The search covers 12 crystals that contain lithium, looking for a maximum zone-centre phonon frequency without LO shift of 275 cm⁻¹ within 20 cm⁻¹. I calculated the maximum zone-centre phonon frequency without LO shift for one candidate at a time, with MACE-MPA-0 in MACE. Earlier calculations give the mean nearest-neighbour distance for every candidate, listed here:

```
candidate,mean nearest-neighbour distance (Å)
Li2Ga2TeS3 (C2),2.3892
LiLa3Au2O6 (C2/m),2.0846
CsLiTe2 (P6_3/mmc),3.1568
Na2Li2SO (R3m),2.3172
RbLiNb2S6 (R32),2.5307
NaLiNb2O6 (R3),1.9751
Na2Li4InSb (R-3m),2.9789
Li3P (P6_3/mmc),2.4851
Li4Co3MoP4 (Amm2),2.3721
Rb3LiO2 (Pn-3m),2.8584
LiInO2 (P-6m2),2.1174
Li2VBiO6 (R3),1.9455
```

For crystals that contain lithium, earlier results suggest a trend: the mean nearest-neighbour distance and the maximum zone-centre phonon frequency without LO shift tend to move in opposite directions, so those with a larger mean nearest-neighbour distance mostly have a lower maximum zone-centre phonon frequency without LO shift. This guides which one to pick. For the first run I took LiLa3Au2O6, and the result is 597 cm⁻¹. Too high, so the next choice is a crystal whose mean nearest-neighbour distance is larger. That is RbLiNb2S6, at 2.5307 Å, and it comes out at 390 cm⁻¹. From a linear estimate based on the last two results, a mean nearest-neighbour distance of about 2.7785 Å is needed. Among the remaining crystals Rb3LiO2, at 2.8584 Å, is nearest to that. It gives 300 cm⁻¹. The last two results, joined by a straight line, reach the target at a mean nearest-neighbour distance near 2.9494 Å. Na2Li4InSb is the nearest remaining candidate, at 2.9789 Å, and comes out at 279 cm⁻¹. This is close enough to the target of 275 cm⁻¹, so the search ends here, after four runs.